## Tuning the minimum optical phonon frequency of HfSiC2 (P6_3mc) through the biaxial strain in the (0001) plane

The question was which biaxial strain in the (0001) plane brings the minimum optical phonon frequency of HfSiC2 (P6_3mc) to 21.95 cm⁻¹, give or take 1.00 cm⁻¹. I answered it with PBE runs in VASP. The calculations can only be done at 0, +0.5, +1 and +1.5 %, so those are the values to pick from.

The first run, at 0 %, gave 18.69 cm⁻¹.

The value from the first run was too low, and that run already used an extreme setting. So the search can only go one way. +0.5 % comes next and gives 25.81 cm⁻¹.

I could not reach 21.95 cm⁻¹. The neighbouring settings 0 % and +0.5 % bracket it, but both results are outside the tolerance. 0 % is closest, with 18.69 cm⁻¹. A straight line between them crosses the target near +0.23 %.